The strain along [0001] under uniaxial stress required for the density of AuSn (NiAs type) to reach 11.735 g/cm³, within a tolerance of 0.005 g/cm³, is located by a series of MS2 runs in GPAW 26.7.0. The accessible settings were limited to -1, -0.5, 0, +0.5 and +1 %, and no intermediate values were considered.

At +0.5 %, a value of 11.710 g/cm³ is obtained. The current value was too low. Given that stretching a crystal usually lowers its density, a run at 0 % was carried out, and 11.734 g/cm³ was found. This result is within the tolerance, so the search was concluded.